### A crystal with a given transverse speed of sound among crystals of space group P4/mmm

Goal: a transverse speed of sound of 1.72 km/s, within 0.10 km/s, among 12 crystals of space group P4/mmm. Candidates are calculated singly with PBEsol in VASP 6.6.1.

From earlier calculations, the candidates have the following volumes per atom:

| candidate | volume per atom (Å³) |
|---|---|
| SrCaTi2O6 | 11.596 |
| Sn2Pb2TeSe2S | 28.081 |
| Y2Sc5InN8 | 12.214 |
| Zr2BC | 13.467 |
| NiPt | 12.826 |
| CuAgCl2 | 18.199 |
| TiInN2 | 11.111 |
| Hg2Pt | 21.919 |
| BaSrHf2O6 | 14.037 |
| ZrTiPb2O6 | 13.121 |
| Y2GaAg | 22.443 |
| Co2NiAg | 11.974 |

The choice of candidate rests on a trend from earlier results for crystals of space group P4/mmm. Those with a larger volume per atom mostly show a lower transverse speed of sound.

First comes TiInN2, whose transverse speed of sound is 3.89 km/s. Above the target: the next choice is CuAgCl2, with a larger volume per atom of 18.199 Å³, giving 1.21 km/s. Too low, so we move to a smaller volume per atom. For BaSrHf2O6, with 14.037 Å³, the result is 3.64 km/s. Outcome of the search: no crystal found. The guiding rule, applied to the data collected, narrows the volume per atom of the wanted crystal to the range from 14.037 Å³ to 18.199 Å³. No candidate left untried has a volume per atom inside it. Closest so far: CuAgCl2, at 1.21 km/s.